### Finding the strain along [100] under uniaxial stress at which Mg3CdF8 (Cmmm) reaches a target mean nearest-neighbour distance

To find the strain along [100] under uniaxial stress that gives Mg3CdF8 (Cmmm) a mean nearest-neighbour distance of 2.0266 Å (within 0.0008 Å), I ran a series of PET-OMAD-S calculations in UPET. Only the following settings can be run: 0, +1.5, +3 and +4.5 %.

Starting at 0 %, the calculation gives 2.0162 Å. Here it helps to recall that stretching a crystal usually moves its atoms apart. The value is currently too low, so the next run uses +1.5 % and gives 2.0261 Å. This result is close enough to 2.0266 Å, and the search ends after two runs.